The question here is which of 11 crystals of the CdI2 type has a maximum zone-centre phonon frequency without LO shift of 616.93 cm⁻¹, within 20.00 cm⁻¹. We calculate the maximum zone-centre phonon frequency without LO shift for one candidate at a time with rVV10 in the unnamed plane-wave code. Earlier calculations give the volume per atom for each candidate:

| candidate | volume per atom (Å³) |
|---|---|
| ZrTe2 | 31.4 |
| HfO2 | 14.1 |
| NiSe2 | 19.1 |
| IrTe2 | 25.9 |
| SiSe2 | 22.3 |
| TaO2 | 12.8 |
| NiO2 | 10.0 |
| TiTe2 | 28.0 |
| MgI2 | 34.6 |
| GeO2 | 11.3 |
| CoBr2 | 24.6 |

In earlier results for crystals of the CdI2 type, the crystals with a lower maximum zone-centre phonon frequency without LO shift were mostly the ones with a larger volume per atom, so we use the volume per atom to guide the search.

We start with NiSe2, which gives 245.50 cm⁻¹.

That is too low, so we pick a crystal with a smaller volume per atom next: NiO2, whose volume per atom is 10.0 Å³. It gives 617.14 cm⁻¹.

This is close enough to the target of 616.93 cm⁻¹, so the search ends with this crystal after two runs.